A search among films with (11-20) faces for a chosen ionisation energy

The task is to find, among 12 films with (11-20) faces, one with an ionisation energy of 6.227 eV, within 0.060 eV. Candidates are calculated one after another with PBE in Quantum ESPRESSO. Earlier calculations provide the band gap of all candidates, listed here.

```
candidate          crystal structure    film  band gap (eV)
ZnSnN2(11-20)                    R3m   8.5 Å          0.175
Zn3Cd2S5(11-20)                  R3m   6.0 Å          2.150
ZnCdTeSe(11-20)                  R3m   4.4 Å          2.051
GeSn4Te4Se(11-20)                R3m   6.6 Å          0.481
CuInS2(11-20)                   P3m1   7.9 Å          0.353
ZnTe(11-20)                 wurtzite   8.7 Å          2.024
HfAlN2F(11-20)                 P-6m2  11.6 Å          0.594
ZnS(11-20)                    P6_3mc   5.8 Å          2.628
MgZn3SeS3(11-20)                 R3m   5.9 Å          2.555
Ga5SbAs2P2(11-20)                R3m   8.1 Å          1.007
Hf2SN2(11-20)               P6_3/mmc   3.6 Å          1.380
Al4GaAs5(11-20)                  R3m   6.1 Å          0.332
```

Among films with (11-20) faces, a larger band gap has mostly gone with a higher ionisation energy in earlier results. This guides which candidate to try next.

1. The first candidate is HfAlN2F(11-20), and its ionisation energy comes out as 4.054 eV.
2. Since the result is below the target, the next candidate should have a larger band gap. We choose ZnS(11-20) (2.628 eV), which gives 6.193 eV.

This crystal therefore meets the target of 6.227 eV, and the search is complete.